# Selecting a crystal by band gap among crystals that contain gallium

Here, 9 crystals that contain gallium are candidates, and the task is to find one whose band gap is 3.22 eV, within 0.10 eV. Band gap is calculated for each in turn with HSE06+D4 in the unnamed code. The crystal structures had been relaxed with PBEsol before these calculations. Below, the known mean atomic mass is given for each candidate.

<table>
<tr><th>candidate</th><th>structure</th><th>mean atomic mass (u)</th></tr>
<tr><td>Al2Ga3N5</td><td>R3m</td><td>33.3</td></tr>
<tr><td>Ga7SbAs6</td><td>R3m</td><td>75.7</td></tr>
<tr><td>GaInAs2</td><td>P3m1</td><td>83.6</td></tr>
<tr><td>AlGa3In2As6</td><td>P31m</td><td>76.3</td></tr>
<tr><td>GaIn2As2P</td><td>Cm</td><td>80.0</td></tr>
<tr><td>GaAlAs2</td><td>P3m1</td><td>61.6</td></tr>
<tr><td>GaInBiAs</td><td>R3m</td><td>117.1</td></tr>
<tr><td>Ga2In2AsP3</td><td>Cm</td><td>67.1</td></tr>
<tr><td>ZnGa2S4</td><td>I-42m</td><td>47.6</td></tr>
</table>

In earlier results for crystals that contain gallium, crystals with a higher mean atomic mass mostly show a smaller band gap, and the candidates are chosen accordingly.

First, GaIn2As2P is calculated, giving 0.99 eV.

Since the result is too low, Al2Ga3N5 is chosen for its lower mean atomic mass (33.3 u). It gives 3.61 eV.

The last two results, joined by a straight line, suggest a mean atomic mass near 40.3 u. Next is ZnGa2S4 (47.6 u), the closest remaining, with 3.16 eV.

With the target of 3.22 eV met within the tolerance, this crystal is the one that was looked for.